## Which strain along [001] under uniaxial stress gives the wanted volume per atom for AlRu (CsCl type)

The volume per atom of AlRu (CsCl type) should come to 12.971 Å³, within 0.010 Å³. I search over the strain along [001] under uniaxial stress, with PBEsol in VASP 6.6.1. Runs are possible at -4.5, -3, -1.5 and 0 % only.

Starting point 0 %. Result: 13.181 Å³. So far the result is too high. I know that stretching a crystal usually gives it more volume. That points to -3 %, and there I got 13.040 Å³. The last two points, joined by a straight line, put the target near -4.5 %. Closest available: -4.5 %. It gives 12.971 Å³. That is within the tolerance, so I stop here.

Below are all runs, in the order in which I ran them.

| strain (%) | volume per atom (Å³) |
|---|---|
| 0 | 13.181 |
| -3 | 13.040 |
| -4.5 | 12.971 |